The target is a transverse strain of 0.23 % for Si6GeC5 (P31m), within 0.04 %. The setting to vary is the strain along [11-20] under uniaxial stress. Each run uses PBE in VASP. Only the following settings can be computed: -3, -1.5, +1.5 and +3 %.

A run at +1.5 % comes first. It returns -0.20 %.

The value so far is too low. We know that a crystal that is stretched in one direction usually shrinks across it. The next setting is therefore -1.5 %. It gives 0.23 %. The target of 0.23 % is met within the tolerance. The search stops here.